## Finding the biaxial strain in the (001) plane at which CdAgPO4 (Cmcm) reaches a target band gap

This search varies the biaxial strain in the (001) plane for CdAgPO4 (Cmcm) until its band gap comes within 0.005 eV of 2.759 eV. Each run uses HSE06@PBE in GPAW. The geometries are those relaxed beforehand with PBEsol. Runs are possible only at -1.5, -1, -0.5 and 0 %.

Starting at 0 %, the calculation returns 2.725 eV.

The first run sits at an end of the available range, and its value is too low. This leaves settings on one side only. The next run uses −0.5 % and gives 2.758 eV. That is within the tolerance. The search ends after two runs.